## Mean nearest-neighbour distance search among crystals of 5 elements

Which of 11 crystals of 5 elements has a mean nearest-neighbour distance of 1.86 Å within 0.03 Å? Candidates calculated in turn with r2SCAN using VASP 6.6.1.

Mean atomic mass is available for every candidate:

\begin{tabular}{lr}
\hline
candidate & mean atomic mass (u) \\
\hline
Si2Ge3SnPbC (Pm) & 76.5 \\
BaSr2Hf4PbO12 (I4/mmm) & 71.3 \\
NiPt4WMoSi5 (Pm) & 104.9 \\
AlGa4InAs5P (Cm) & 68.9 \\
GaIn4BAs3P3 (Cm) & 71.5 \\
Na2InH4O4F (P4/nmm) & 20.7 \\
HfCd2Cu4SnS8 (Amm2) & 64.5 \\
ZrHfSnPb3O9 (Pm) & 76.9 \\
NaLaHfSnO6 (I-4) & 55.5 \\
CsNaPdI2Br4 (I-4m2) & 92.9 \\
CdAg2SnTe2Se2 (Ama2) & 107.5 \\
\hline
\end{tabular}

The choice of candidates relies on earlier results for crystals of 5 elements, in which a higher mean atomic mass has mostly come with a larger mean nearest-neighbour distance.

Began with AlGa4InAs5P, which gives 2.44 Å.

Too high, so the search moves to a lower mean atomic mass. Na2InH4O4F, with 20.7 u, gives 1.36 Å.

This is too low, so the next candidate has a higher mean atomic mass: NaLaHfSnO6, with 55.5 u. It gives 2.15 Å.

After three runs, the search ends here. Judging by the results to date and the rule used to choose candidates, the mean atomic mass of the wanted crystal should lie between 20.7 u and 55.5 u, but no remaining candidate has a mean atomic mass in that interval. The nearest was NaLaHfSnO6, with 2.15 Å.